**Ti2TaCrC4 (Cmmm): the strain along [001] under uniaxial stress required for a prescribed uniaxial stress**

To determine at which strain along [001] under uniaxial stress the uniaxial stress of Ti2TaCrC4 (Cmmm) comes to −4.40 GPa (within 0.90 GPa), we performed a series of MACE-MPA-0 calculations with MACE. Runs can be carried out only at -2, -1, +1 and +2 %, with no intermediate settings.

A first calculation at +1 % gives a value of 4.40 GPa. It is known that more stretching needs more tensile stress. As the value reached so far is too high, the search moves to the side this points to, where −1 % gives −4.55 GPa. This value is within the tolerance, so the search ends after two runs.